Calculations with PBEsol in VASP determine at which biaxial strain in the (010) plane the density of Mg2Zn3O5 (Imm2) comes to 4.498 g/cm³ within 0.005 g/cm³. The available settings are limited to -1, -0.5, 0, +0.5 and +1 %.

We start at -0.5 % and obtain 4.572 g/cm³.
So far the result is too high. From physics, stretching a crystal usually lowers its density. This points to 0 %, and the run gives 4.548 g/cm³.
A linear estimate from the last two runs places the target near +1.04 %. We run the closest available setting, +1 %, and obtain 4.498 g/cm³.
The search therefore ends after three runs, since the result falls within the tolerance.